### Progress report: share of Si replaced by B and the lattice parameter c of Si3C2 (Cm)

For Si3C2 (Cm), I want to know at which share of Si replaced by B the lattice parameter c equals 4.5941 Å to within 0.0040 Å. I run the unnamed code with PBEsol at a series of settings to find out. For this question I am limited to the settings 0, 4.17, 8.33 and 16.67 %, and I cannot place runs between them.

At 8.33 % I get 4.5813 Å.
That is too low, but from one run I cannot yet say which way the setting should change. A second run at 16.67 % gives 4.5116 Å.
The last step went the wrong way, so I went to 4.17 % on the other side. It gives 4.5933 Å.
This result lies within the tolerance, and I ended the search at this point.